**Searching crystals that contain indium for a given effective hole mass**

We seek, among 10 crystals that contain indium, a crystal whose effective hole mass is 2.93 mₑ, to within 0.01 mₑ. Candidates are calculated one after another with HSE06 in the unnamed code. A separate relaxation with r2SCAN supplied the crystal structures. Previous calculations supply the minimum direct gap for all candidates. They are listed below.

```
candidate,structure,minimum direct gap (eV)
GaIn4Sb2P3,Imm2,0.4
Hf2InPt2Sb,I-42d,1.2
AlGa2In2N5,I-4m2,2.0
AlGa2In2As5,I-4m2,1.1
In3BiS6,P2_1/m,2.4
LaInSe3,Pnma,1.6
GaIn4As2P3,Imm2,1.0
AlGa2InSb4,P3m1,0.6
AlGa2In2Sb5,I-4m2,0.7
AlGa2In2P5,I-4m2,2.2
```

Earlier work on crystals that contain indium shows a common tendency. Those with the larger minimum direct gap mostly also have the larger effective hole mass. The next candidate is chosen with this in mind. Starting with AlGa2In2P5, we obtain 0.25 mₑ. The value lies below the target. A larger minimum direct gap is called for, and In3BiS6, at 2.4 eV, gives 2.93 mₑ. This lies within the tolerance. This crystal is the one that was sought.